## Which of the crystals that contain zinc has the wanted effective hole mass

Among 12 crystals that contain zinc, we look for an effective hole mass of 0.64 mₑ within 0.05 mₑ. Candidates are run one after another, with r2SCAN in VASP. Earlier calculations provide the following values of minimum direct gap for the candidates.

```
candidate	structure	minimum direct gap (eV)
Zn2Cd3Se2S3	R3m	1.2
Zn5CdS6	P3m1	2.1
ZnCd2SeS2	P3m1	1.1
ZnCd2SeS2	Imm2	1.6
Zn3Cd3Te5Se	P3m1	0.8
Mg2ZnCd2HgTe6	C2	1.4
Ba2ZnGe2O7	P-42_1m	3.9
MgZnCdO3	Cmc2_1	1.4
Zn2CdO3	Cmc2_1	0.7
Zn5PbSe6	P3m1	1.3
Zn6TeSe3S2	P3m1	0.8
V2Zn3O8	Cmce	3.1
```

For crystals that contain zinc, those with a larger minimum direct gap mostly have a larger effective hole mass. We use this to choose the next candidate. The first candidate is Zn2CdO3. Its effective hole mass comes out as 0.39 mₑ. Since the result is too low, the next candidate has a larger minimum direct gap: ZnCd2SeS2 (P3m1), at 1.1 eV, giving 0.36 mₑ. For ZnCd2SeS2 (P3m1), the value moved away from the target. The minimum direct gap does not explain everything, so we keep searching. Since the result is too low, the next candidate has a larger minimum direct gap: Mg2ZnCd2HgTe6, at 1.4 eV, giving 0.26 mₑ. Mg2ZnCd2HgTe6 goes the wrong way, against the rule of thumb. The minimum direct gap alone does not decide the result. Since the result is too low, the next candidate has a larger minimum direct gap: ZnCd2SeS2 (Imm2), at 1.6 eV, giving 0.35 mₑ. The linear estimate is a minimum direct gap of about 2.2 eV. The closest remaining candidate is Zn5CdS6, at 2.1 eV, which gives 0.62 mₑ. This crystal is the one we were looking for.